The aim is to find the share of N replaced by C at which the lattice parameter a of Zr3HfN4 (I4/mmm) reaches 6.534 Å, to within 0.007 Å. The lattice parameter a is calculated with PBE in VASP. Calculations are available only at the following settings: 0, 37.5, 50, 75 and 100 %.

The first setting tried is 50 %, and the value there is 6.551 Å. Too high so far. To find out which way to move, a second run is made at 100 %, and it yields 6.638 Å.

On a straight line through the two latest runs, the target falls at about 40 %. At 37.5 %, the nearest setting, the value is 6.534 Å. That is close enough to 6.534 Å, and no further runs are made. In total three runs were needed.